Target: a transverse strain of -0.280 % for AlB5P6 (Cm), within 0.030 %, reached by adjusting the strain along [100] under uniaxial stress. Method: PET-OMat-S, in UPET. The possible settings for a run are limited to -1.6, -0.8, +0.8 and +1.6 %, so the answer has to be found among these values.

The first run, at -0.8 %, gives 0.136 %.
The present result is too high, and a crystal that is stretched in one direction usually shrinks across it. This points to +1.6 % as the next setting. There the value comes out at -0.264 %.
The deviation from the target is now within the tolerance. The search therefore ends after two runs.